# Finding the strain along [001] under uniaxial stress that gives ZrHfO4 (I4_1/a) a target density

For ZrHfO4 (I4_1/a), the density should come to 8.171 g/cm³, within 0.020 g/cm³. Calculations with PET-OMat-S in UPET 0.3.1 determine the strain along [001] under uniaxial stress needed. Calculations are available only at the following settings: -2.4, -1.2, 0, +1.2 and +2.4 %.

We start at 0 % and obtain 8.102 g/cm³. The value so far is too low. Since stretching a crystal usually lowers its density, the next run moves to -2.4 %, which gives 8.259 g/cm³. Drawing a straight line through the last two results puts the target near -1.1 %. At the nearest setting, -1.2 %, the result is 8.180 g/cm³. The result is close enough to the target of 8.171 g/cm³, and the search stops here.

All runs from this section are collected in the following table in the order they were carried out.

| strain (%) | density (g/cm³) |
|---|---|
| 0 | 8.102 |
| -2.4 | 8.259 |
| -1.2 | 8.180 |